**Tuning the mean nearest-neighbour distance of ZnSnO3 (R32) by pressure**

For ZnSnO3 (R32), we look for the pressure that gives a mean nearest-neighbour distance of 2.0121 Å, accepting a deviation of 0.0020 Å. The runs are done with GPAW at the PBEsol level. In this protocol, the allowed settings are fixed to 0, 5, 10 and 15 GPa. Intermediate settings cannot be run.

We begin with 0 GPa, which yields 2.0287 Å. Known from physics: pressure usually brings the atoms closer together. With the current value too high, the search moves to 5 GPa and obtains 2.0119 Å. The target is reached within the tolerance after two runs, and the search is complete. An interpolation between the runs places the exact value of 2.0121 Å at about 4.94 GPa.